For MgGeO3 (Cmcm), we look for the biaxial strain in the (100) plane that brings the minimum direct gap to 5.401 eV, within 0.010 eV. Each setting is calculated with HSE12, using the unnamed plane-wave code. All structures used here come from an earlier relaxation with r2SCAN. Only the following settings can be run: -1, -0.5, 0, +0.5 and +1 %.

At 0 % the result is 5.300 eV.
The value is below the target. With a single point the direction is not yet known, so we try −0.5 % next and get 5.372 eV.
The direction was right but the step too small. A run at −1 % gives 5.444 eV.
No available setting meets the tolerance. The target 5.401 eV falls between the results of the neighbouring settings −1 % and −0.5 %. Of these, −0.5 % comes closest, at 5.372 eV. Drawing a straight line between the two results, the target would be reached at about −0.70 %.